Finding the biaxial strain in the (0001) plane that gives CsLuS2 (P6_3/mmc) a wanted strain normal to the plane

At what biaxial strain in the (0001) plane does CsLuS2 (P6_3/mmc) have a strain normal to the plane of 0.638 %, to within 0.200 %? I find out with calculations in UPET, using PET-OMAD-S+D3(BJ). Calculations can be done at -3, -1.5, +1.5 and +3 % and at no other settings.

At -3 % the result is 1.560 %.

The value so far is too high. Since a crystal that is stretched in a plane usually gets thinner across it, I move to +1.5 %, which gives -0.856 %.

Drawing a straight line through the two latest results, I expect the target at roughly -1.3 %. The nearest setting I can use is -1.5 %. It gives 0.751 %.

With this value inside the tolerance, the search is complete after three runs.